**A search over the pressure for a desired product of resistivity and mean free path in Nb (bcc)**

For Nb (bcc), the pressure is to be found at which the product of resistivity and mean free path equals 3.815 ×10⁻¹⁶ Ω m² within 0.010 ×10⁻¹⁶ Ω m². To this end, a series of calculations is performed in ABINIT 10.8.3 with PBE. Runs were possible at 0, 4, 8 and 16 GPa only, and the discussion below is confined to these settings.

The search begins at 0 GPa, where the result is 3.965 ×10⁻¹⁶ Ω m².

The value obtained at the extreme setting used first is too high. This leaves only the settings on one side to be examined, beginning with 4 GPa, for which the calculation gives 3.891 ×10⁻¹⁶ Ω m².

The straight line defined by the last two results crosses the target at roughly 8.1 GPa. The run at 8 GPa, the nearest setting, gives 3.817 ×10⁻¹⁶ Ω m².

This is sufficiently close to the target value of 3.815 ×10⁻¹⁶ Ω m², and the search ends here.